To find the pressure at which AlGaInN3 (P3m1) has a band gap of 0.825 eV (within 0.005 eV), calculations were run with PBE using VASP. Calculations exist at 0, 1.5, 3 and 6 GPa. Settings in between were not run.

At 0 GPa, the first calculation gives 0.784 eV. The search started at one end of the available settings. That first value is too low, so the remaining candidates all lie on one side, and 1.5 GPa comes next. Its result is 0.813 eV. That moved toward the target without reaching it. Going further, to 3 GPa, gives 0.839 eV. The results for 1.5 GPa and 3 GPa bracket the target of 0.825 eV. These are neighbouring settings, and neither gives a result inside the tolerance. The best available is 1.5 GPa, which gives 0.813 eV. Drawing a straight line between the two results, the target would be reached at about 2.2 GPa.